## The biaxial strain in the (11-20) plane at which SiC (P6_3mc) reaches a set mean nearest-neighbour distance

At which biaxial strain in the (11-20) plane does the mean nearest-neighbour distance of SiC (P6_3mc) come to 1.8916 Å, within 0.0020 Å? The search answers this with PET-OMAD-S calculations in UPET. Calculations are available only at -1.6, -0.8, 0, +0.8 and +1.6 %.

The first run is at 0 %. It gives 1.8857 Å.

A result that is too low calls for a change of setting. The change is chosen because stretching a crystal usually moves its atoms apart. +0.8 % is taken next. It yields 1.8907 Å.

This is within the tolerance. The search ends here.